Which pressure brings the density of Pt2Ge (P6_3/mmc) to 17.392 g/cm³? We accept results within 0.060 g/cm³. Each run is done with UPET 0.3.1 at the PET-OMAD-S level. The list of possible settings is fixed: 0, 5, 10 and 15 GPa. Runs at other settings are not possible.

The first run, at 0 GPa, gives 16.886 g/cm³. The search stands at a value that is too low. It is known that pressure raises the density. Following that, the next setting is 5 GPa. It gives 17.357 g/cm³. The result falls within the tolerance. The search is done, with two runs in total.